We search 12 crystals that contain aluminium for a band gap of 0.91 eV within 0.10 eV, running r2SCAN+D3(BJ) in VASP on one candidate after another. These calculations use structures previously relaxed with PBEsol. The following table gives the mean atomic mass of every candidate.

```json
[
  {"candidate": "Al2GaP3 (C222)", "mean atomic mass (u)": 36},
  {"candidate": "Al2GaInSe5S (Pm)", "mean atomic mass (u)": 67},
  {"candidate": "AlN (rock salt)", "mean atomic mass (u)": 20},
  {"candidate": "Al2AsP (P3m1)", "mean atomic mass (u)": 40},
  {"candidate": "AlGaPN (Pm)", "mean atomic mass (u)": 35},
  {"candidate": "AlBSbN (Pmc2_1)", "mean atomic mass (u)": 43},
  {"candidate": "AlInBiAs (Pmm2)", "mean atomic mass (u)": 106},
  {"candidate": "AlInP2 (Pmc2_1)", "mean atomic mass (u)": 51},
  {"candidate": "Al4GaIn5Sb10 (Pm)", "mean atomic mass (u)": 98},
  {"candidate": "Al2Ga3Sb5 (Cm)", "mean atomic mass (u)": 87},
  {"candidate": "Al2GaInSeS5 (Pm)", "mean atomic mass (u)": 48},
  {"candidate": "AlGa2InO6 (Cm)", "mean atomic mass (u)": 38}
]
```

For crystals that contain aluminium, earlier results link a higher mean atomic mass to a smaller band gap in most cases, and the search follows this trend.

The search begins with AlGa2InO6. Its band gap comes out at 2.47 eV.

Above target. Next comes Al2GaInSe5S, with a higher mean atomic mass (67 u), and the result is 1.13 eV.

Too high. The next choice is Al2Ga3Sb5, with a higher mean atomic mass of 87 u, and it returns 0.71 eV.

The search ends without a match. The results so far and the search rule put the wanted crystal at a mean atomic mass between 67 u and 87 u, but no untried candidate falls in that range. The closest result belongs to Al2Ga3Sb5, at 0.71 eV.